The question is which pressure gives ZrPtSe4 (P2/m) a lattice parameter c of 6.1595 Å, with a tolerance of 0.0040 Å. r2SCAN+D3(BJ) calculations in VASP 6.6.1 settle it. Runs are restricted to 0, 0.5, 1, 1.5 and 2 GPa, and the search is confined to these settings.

The search begins at 2 GPa, with a result of 6.0778 Å. It is known that pressure usually shortens the lattice parameters. Because the current value is too low, the next run used 1.5 GPa and obtained 6.0973 Å. Drawing a straight line through the last two results puts the target near −0.09 GPa. The run at 0 GPa, the nearest setting, gives 6.1610 Å. This is within the tolerance. The search is complete after three runs.